Share of Ge replaced by In as a control on the maximum gap near the Fermi level of GeO2 (rutile)

The task: find the share of Ge replaced by In at which GeO2 (rutile) has a maximum gap near the Fermi level of 1.56 eV, within 0.01 eV. We calculate with PBE+D3(BJ) in VASP. Before these calculations, we relax the crystal structures with PBEsol. Runs are available at 0, 6.25, 12.5 and 25 % and at no other setting, so the answer must be one of these.

A first calculation at 0 % gives 1.62 eV.

Our first choice is the setting at one end of the range, and the result is too high. Only one side is left to search. We continue with 6.25 %, which gives 1.56 eV.

This result meets the target within the tolerance, and the search ends.